A band gap of 0.69 eV, within 0.07 eV, is the target for a search among 12 crystals that contain selenium. The calculations use PBE in Quantum ESPRESSO, one candidate after another. The geometries used here had been relaxed with PBEsol. The mean atomic mass of each candidate is already known:

| candidate | structure | mean atomic mass (u) |
|---|---|---|
| SeICl | R-3 | 80.44 |
| Mg2SeS | P-4m2 | 39.91 |
| Cd4TeSe3 | P3m1 | 101.77 |
| ZrSnSe4 | I-4 | 87.64 |
| Pb5TeSe4 | C2/m | 147.95 |
| Ca4Sb2Se | P-6m2 | 68.97 |
| WPbSe4 | I4_1/a | 117.82 |
| Ba3Fe2SeO5 | P4/mmm | 62.06 |
| Cd5Se2S3 | R3m | 81.62 |
| Mg4Zn4Se3S5 | R3m | 47.25 |
| Ca4As2Se | P-6m2 | 55.59 |
| Pd2TeSe2S | P2_1 | 88.41 |

Among crystals that contain selenium, a higher mean atomic mass has mostly gone with a smaller band gap in earlier results, and the search uses this as a guide.

The calculation for WPbSe4 comes first and yields 0.31 eV. This is too low, so the next candidate has a lower mean atomic mass: Cd4TeSe3, at 101.77 u. It gives 0.17 eV. Against the rule of thumb, Cd4TeSe3 moved the result away from the target. The mean atomic mass alone does not decide the outcome. Since the value lies below the target, Cd5Se2S3 is chosen next for its lower mean atomic mass of 81.62 u. It yields 0.65 eV. This crystal meets the target of 0.69 eV within the tolerance and is the one that was looked for.